## Finding the right biaxial strain in the (0001) plane for a chosen in-plane stress in W2MoS6 (P3m1)

The goal is an in-plane stress of 9.1 GPa for W2MoS6 (P3m1), give or take 0.9 GPa. The question is what biaxial strain in the (0001) plane gets there. We use PET-MAD-S 1.6+D3(BJ) calculations in UPET 0.3.1 to find out. Runs were possible at a fixed set of settings only. These were -3, -1.5, +1.5 and +3 %.

At −3 %, the calculation gives −9.7 GPa. It is known that more stretching needs more tensile stress. With the value too low, the search turns to +1.5 %. The result there is 4.6 GPa. A linear estimate from the last two results points to about +2.9 %. We run the closest setting, +3 %, and get 8.8 GPa. The result at +3 %, 8.8 GPa, is within range of 9.1 GPa. So +3 % is the answer, after three runs.